Let's find a crystal among 12 crystals of three elements whose Fermi velocity is 4.0 ×10⁵ m/s, within 0.1 ×10⁵ m/s. We run VASP 6.6.1 with rVV10 on one candidate at a time. These calculations use structures that were relaxed with a different method, PBE.

We don't have to calculate the mean atomic mass. It is already known for all candidates:

| candidate | structure | mean atomic mass (u) |
|---|---|---|
| AlFeCo2 | P4/mmm | 50 |
| TaVC2 | P4/mmm | 64 |
| Zn2FePd | P4/mmm | 73 |
| VSiC2 | P-4m2 | 26 |
| TaSiC2 | P-4m2 | 58 |
| WSiC2 | P-4m2 | 59 |
| Ti2AlGa | P4/mmm | 48 |
| HgSbSe2 | R-3m | 120 |
| HgSbS2 | R-3m | 97 |
| NbSiC2 | P-4m2 | 36 |
| ZrTiN2 | P4/mmm | 42 |
| Zn2PdPt | P4/mmm | 108 |

Earlier results give a useful rule for crystals of three elements: where the mean atomic mass is higher, the Fermi velocity is mostly higher as well. We let this guide the choice. We begin with HgSbSe2. The calculation gives 6.7 ×10⁵ m/s. The result exceeds the target. The next choice, TaVC2, has a lower mean atomic mass of 64 u and gives 5.1 ×10⁵ m/s. From the last two results, a straight line says we need a mean atomic mass of roughly 26 u. Among the remaining crystals, VSiC2 is nearest with 26 u. Its result is 2.7 ×10⁵ m/s. The linear estimate from the last two results is a mean atomic mass of about 47 u. We take Ti2AlGa (48 u), the closest one left, and get 3.5 ×10⁵ m/s. If we draw a straight line through the last two points, the target sits near a mean atomic mass of 62 u. The nearest remaining candidate is WSiC2, at 59 u, which gives 4.0 ×10⁵ m/s. That matches the target of 4.0 ×10⁵ m/s, and we can stop after five runs.